The question here is at which biaxial strain in the (010) plane the density of Si3Ge2SnC2 (Pm) reaches 4.799 g/cm³, within 0.010 g/cm³. We answer it with PBEsol calculations in VASP. The settings we can run are -1.6, -0.8, 0, +0.8 and +1.6 %, and those are the only ones available to us.

At 0 %, our first calculation comes out at 4.695 g/cm³. The value so far is too low. We know that stretching a crystal usually lowers its density, so the next setting should be on the side this points to. That is -0.8 %, and it gives 4.748 g/cm³. A straight line through the two most recent points crosses the target at about -1.57 %. Running at the nearest setting, -1.6 %, gives 4.801 g/cm³. This result is close enough to the target of 4.799 g/cm³, which ends the search.